### Which share of Si replaced by Sn gives Si3N4 (P6_3/m) the wanted band gap

This entry looks for the share of Si replaced by Sn at which Si3N4 (P6_3/m) has a band gap of 1.2 eV, within 0.2 eV. The runs use PBEsol+D3(BJ) in SIESTA 5.4.2. No setting other than 0, 16.7, 50, 83.3 and 100 % is open for a run.

The search starts at 0 %. The result there is 4.0 eV. The search began at the end of the range. That first value was too high. So the remaining settings all lie on one side. Next comes 16.7 %, which gives 2.9 eV. A straight line through the last two runs reaches the target at about 43 %. The nearest available setting is 50 %. It gives 1.3 eV. This is within the tolerance of the target. The search ends.

The complete set of runs is tabulated here in sequence.

```
share replaced (%)  band gap (eV)
0                             4.0
16.7                          2.9
50                            1.3
```